# Candidates among crystals that contain zinc for a set bulk modulus

The search covers 13 crystals that contain zinc. The goal is a bulk modulus within 5 GPa of 152 GPa, computed with r2SCAN in the unnamed code for one candidate after another. Earlier calculations give the formation energy of each candidate:

| candidate | structure | formation energy (eV/atom) |
|---|---|---|
| ZnO | P4_2/mnm | -1.6003 |
| ZnCdO2 | R-3m | -1.3501 |
| ZnAlPSe | R3m | -0.7885 |
| ZnCdSnO4 | Pmma | -1.6150 |
| ZnCd2Se2S | I-4m2 | -0.8007 |
| ZnAlGaSe4 | I-4 | -0.8803 |
| Zn3CdTe2Se2 | Fmm2 | -0.6662 |
| Zn2SeS | P-4m2 | -0.9125 |
| HfZn2Ge | P4/mmm | -0.3076 |
| ZnGeAs2 | I-42d | -0.2322 |
| Mg5ZnO6 | P4/mmm | -2.7327 |
| ZnSe | wurtzite | -0.8417 |
| Zn4TeSe2S | I-42m | -0.7929 |

In earlier results on crystals that contain zinc, the bulk modulus was mostly lower for those with a higher formation energy. This trend guides the choice.

ZnCd2Se2S is calculated first and gives 59 GPa.

This is too low, so the next candidate has a lower formation energy: ZnO, at -1.6003 eV/atom. It gives 138 GPa.

A linear estimate from the last two results places the target near a formation energy of -1.7420 eV/atom. The closest candidate left is ZnCdSnO4, at -1.6150 eV/atom, which yields 153 GPa.

The result meets the target, so this crystal ends the search.